Calculations with PET-OMat-S in UPET, one candidate at a time, are used to find which of 11 crystals that contain nitrogen has a transverse speed of sound of 2.07 km/s, allowing 0.06 km/s. Previous calculations supply the starting point here, namely the volume per atom of each candidate:

```
candidate        volume per atom (Å³)
VWN2 (Pmm2)                     9.536
ZrWN2 (Pmm2)                   11.206
Hf5CN4 (I4/m)                  11.850
AlInSbN (R3m)                  22.159
Nb3AlC2N2 (Cm)                 11.043
HfTiN2 (P-3m1)                 11.151
Ta3Nb3P2N4 (P1)                12.841
HfCrN2 (P4/mmm)                10.586
TiWN (I4_1md)                  12.319
ZrCr3N4 (Cmmm)                  9.811
Zr2MoN3 (P-3m1)                11.425
```

For crystals that contain nitrogen, previous calculations show that those with a larger volume per atom usually have a lower transverse speed of sound, and the search makes use of this trend. The calculation begins with HfTiN2 and returns 3.62 km/s. The value lies above the target. A larger volume per atom is needed, and AlInSbN, with 22.159 Å³, gives 2.08 km/s. With that, the target of 2.07 km/s is met within the tolerance, and the search has found its crystal after two runs.